This entry tracks a search over biaxial strain in the (100) plane for PtSnS4 (P2/m). The target is an in-plane stress of -1.68 GPa within 0.20 GPa, and each run uses PBE+D3(BJ) in the unnamed code. Available settings for the runs: -1, -0.5, +0.5 and +1 %, and no others.

Run 1, at +0.5 %, comes out at 0.86 GPa. With the value too high and the fact that more stretching needs more tensile stress, -1 % is the next setting to run. It yields -1.78 GPa. Close enough to -1.68 GPa. Done after two runs.